One candidate at a time, MACE-MPA-0 calculations in MACE give the Young's modulus of 11 crystals with the rock-salt structure that contain oxygen, until one reaches 137 GPa within 4 GPa. For each candidate, the mean nearest-neighbour distance is already known from earlier calculations:

```
candidate	mean nearest-neighbour distance (Å)
TiO	2.1298
CaO	2.4162
LaO	2.5500
EuO	2.5417
ZnO	2.1672
GeO	2.3926
CdO	2.3867
CeO	2.4926
MgO	2.1283
PbO	2.6367
BaO	2.7954
```

Earlier results for crystals with the rock-salt structure that contain oxygen show that those with a larger mean nearest-neighbour distance mostly have a lower Young's modulus. The search uses this to choose the next candidate.

Calculation of MgO comes first and gives 273 GPa. With the value too high, PbO follows, with a larger mean nearest-neighbour distance of 2.6367 Å. It yields 87 GPa. Drawing a straight line through the last two results places the target near a mean nearest-neighbour distance of 2.5000 Å. Next is CeO (2.4926 Å), which gives 185 GPa. Linear estimate from the last two results: a mean nearest-neighbour distance of about 2.5632 Å. Nearest candidate left: LaO, with 2.5500 Å, giving 171 GPa. The search ends without a match. Based on the results so far and the rule that guided the search, the wanted crystal should have a mean nearest-neighbour distance between 2.5500 Å and 2.6367 Å, but none of the untried candidates falls in this range. The closest result came from LaO, with 171 GPa.